## Searching sheets that contain hydrogen for a target ionisation energy

For 10 sheets that contain hydrogen, an ionisation energy of 6.25 eV is sought, within 0.10 eV. One candidate at a time is calculated, using PBE+D3(BJ) in Quantum ESPRESSO 7.5. Values of band gap from earlier calculations are available for all candidates. They are shown here.

| candidate | form | band gap (eV) |
|---|---|---|
| Na2SnH6O6 | single layer | 3.9 |
| MgAl2H8 | 2 layers | 4.5 |
| MgH2O2 | 3 layers | 3.3 |
| Mg4H2O5 | single layer | 2.6 |
| H3OF | 2 layers | 7.0 |
| LiPH2O2 | 2 layers | 5.3 |
| CaH2O2 | 2 layers | 3.7 |
| SrH4O3 | 2 layers | 4.1 |
| AlHO2 | single layer | 4.3 |
| HC | 4 layers | 3.5 |

For sheets that contain hydrogen, earlier results indicate that band gap and ionisation energy mostly rise together. The candidates are chosen with this in mind.

1. The first candidate is Na2SnH6O6. Its ionisation energy comes out as 5.97 eV.
2. The result is too low. A larger band gap is therefore sought. SrH4O3 is chosen (4.1 eV), and it gives 6.30 eV.

The crystal sought has therefore been found.